Aim: to find the share of Cr replaced by W at which the density of states near the Fermi level of Cr3Pt (Pm-3n) reaches 0.880 states/eV per atom, within 0.020 states/eV per atom. Method: PBEsol calculations in the unnamed plane-wave code. No setting other than 0, 33.3, 50, 83.3 and 100 % can be used in the runs.

The first run is made at 0 % and gives 1.368 states/eV per atom. The first run used an end setting of the range and its result was too high, so only settings on one side remain. The next is 50 %, which gives 1.040 states/eV per atom.

On a linear estimate the target lies at about 74 %. Of the settings available, 83.3 % is nearest. It gives 0.955 states/eV per atom. Right direction, insufficient step. Next run at 100 %: 0.876 states/eV per atom. With 0.876 states/eV per atom, the run at 100 % satisfies the target, so the search stops here after four runs.

For reference, the complete set of runs is given below in the order of execution.

```
share replaced (%)  DOS within 0.4 eV of the Fermi level (states/eV per atom)
0                                                                       1.368
50                                                                      1.040
83.3                                                                    0.955
100                                                                     0.876
```